Among 9 crystals that contain aluminium, which one has an elastic constant C12 of 73.7 GPa to within 2.0 GPa? I find out by calculating candidates one by one with r2SCAN+D4, in the unnamed code. For each candidate, the table gives its mean nearest-neighbour distance from earlier calculations.

\begin{tabular}{lrr}
\hline
candidate & structure & mean nearest-neighbour distance (Å) \\
\hline
Al3BN4 & P-43m & 1.7359 \\
Al3BP4 & P-43m & 2.1666 \\
Al2SeS & P-6m2 & 2.3768 \\
Al2TeSe & P-6m2 & 2.5468 \\
AlGaS3 & R3c & 2.3667 \\
AlAs & zinc blende & 2.4507 \\
GaAlSb2 & R3m & 2.6514 \\
Al3BAs4 & P-43m & 2.2619 \\
GaAlAs2 & R3m & 2.4466 \\
\hline
\end{tabular}

Earlier results for crystals that contain aluminium show that those with a larger mean nearest-neighbour distance mostly have a lower elastic constant C12, and I use this to guide the choice.

1. For Al2SeS, the first candidate, the result is 29.3 GPa.
2. Too low. I therefore pick Al3BP4, whose mean nearest-neighbour distance is smaller at 2.1666 Å, and obtain 73.3 GPa.

This is the crystal I was looking for.